This entry records a search among 8 crystals of three elements for one with a maximum zone-centre phonon frequency without LO shift of 212.56 cm⁻¹, to within 30.00 cm⁻¹. Candidates are calculated one after another using AM05 in VASP.

The table below lists the volume per atom of the candidates, taken from previous calculations.

```
candidate     structure  volume per atom (Å³)
MgTiO3             P4mm                 12.46
ThPdSn     half-Heusler                 25.17
K2MgH4           I4/mmm                 15.72
La3SnO            Pm-3m                 24.88
ScPtSb     half-Heusler                 20.91
ThNiSn     half-Heusler                 22.82
MnNiSb     half-Heusler                 16.36
Al2SbP              R3m                 24.72
```

For crystals of three elements, previous results indicate that the maximum zone-centre phonon frequency without LO shift is mostly lower when the volume per atom is larger. This is used to order the candidates.

Starting with MgTiO3, the result was 825.68 cm⁻¹. Too high. Following the rule of thumb, ScPtSb was chosen next for its larger volume per atom of 20.91 Å³, and it gave 228.81 cm⁻¹. The result matches the target of 212.56 cm⁻¹, so this is the crystal that was looked for. The search took two runs.